# Screening of crystals of space group P6_3mc that contain tellurium for a chosen minimum direct gap

This search looks through 8 crystals of space group P6_3mc that contain tellurium for a minimum direct gap of 0.85 eV, within 0.03 eV. I ran PBEsol calculations in the unnamed code for one candidate after another. Known mean atomic mass of the candidates:

| candidate | mean atomic mass (u) |
|---|---|
| ZnTe | 96 |
| MgZn3Te4 | 91 |
| MgZn2Te3 | 90 |
| Zn2CdTe3 | 104 |
| Zn3CdTe4 | 102 |
| Zn2HgTe3 | 119 |
| Zn3PbTe4 | 114 |
| Zn3HgTe4 | 113 |

Earlier results for crystals of space group P6_3mc that contain tellurium show that those with a higher mean atomic mass mostly have a smaller minimum direct gap. I use this to guide the choice. Starting candidate: Zn2HgTe3, result 0.26 eV. Since the value falls short of the target, I took Zn2CdTe3, whose mean atomic mass is lower at 104 u. The result was 0.85 eV. This is the crystal the search was meant to find, and no further candidates need checking.